### Selection among crystals of space group C2/m by minimum direct gap

The aim is to find, among 12 crystals of space group C2/m, a crystal whose minimum direct gap equals 3.80 eV to within 0.10 eV. Candidates are evaluated successively by LDA calculations with SIESTA 5.4.2. The following table gives the mean nearest-neighbour distance of the candidates, taken from previous calculations.

| candidate | mean nearest-neighbour distance (Å) |
|---|---|
| Sn2OF5 | 2.0150 |
| ScAlN2 | 2.0819 |
| Pb4Te3Se | 3.1149 |
| AgBiO2 | 2.0728 |
| Li2P3 | 2.2735 |
| Li5TaO5 | 1.9437 |
| ZrHf2S6 | 2.5140 |
| YNbO4 | 1.9605 |
| LiNbO3 | 1.9712 |
| W2Se3S | 2.4606 |
| Ga2O3 | 1.8574 |
| GaSbS3 | 2.4048 |

Within crystals of space group C2/m, a larger mean nearest-neighbour distance has mostly been found together with a smaller minimum direct gap in previous results, and this observation informs which candidate is examined next. For the first candidate, GaSbS3, the calculation yields 1.47 eV. This result is too low, so a crystal with a smaller mean nearest-neighbour distance is chosen next: Li5TaO5, with a mean nearest-neighbour distance of 1.9437 Å. It gives 3.81 eV. With this result, the desired crystal has been found after two runs in total.